## Tuning the maximum zone-centre phonon frequency without LO shift of YB2 (P6/mmm) by biaxial strain in the (0001) plane

The aim is the biaxial strain in the (0001) plane that brings the maximum zone-centre phonon frequency without LO shift of YB2 (P6/mmm) to 644 cm⁻¹ within 2 cm⁻¹. The calculations use PBEsol in SIESTA. Calculations are available only at 0, +0.8, +1.6 and +2.4 %.

The calculation at +1.6 %, the starting point, gives 612 cm⁻¹.

The result lies below the target. To establish the direction, a second run at 0 % is needed, and it gives 644 cm⁻¹. This value falls within the tolerance, and no further runs are needed.